Using MACE-MPA-0 in MACE 0.3.16, we look for the share of Sb replaced by As that brings the lattice parameter b of Al8In2Sb5P5 (Cm) to 4.016 Å, within 0.007 Å. Keep in mind, though, that runs are possible at 0, 20, 60, 80 and 100 % and nowhere in between.

We start at 60 %, which gives 4.053 Å. We're too high, and we need a second point to see the trend, so we run at 80 %. The result is 4.034 Å. A straight line through the last two runs reaches the target at about 99 %. The nearest setting we can use is 100 %, and it gives 4.013 Å. This lands close enough to 4.016 Å, so we are done after three runs.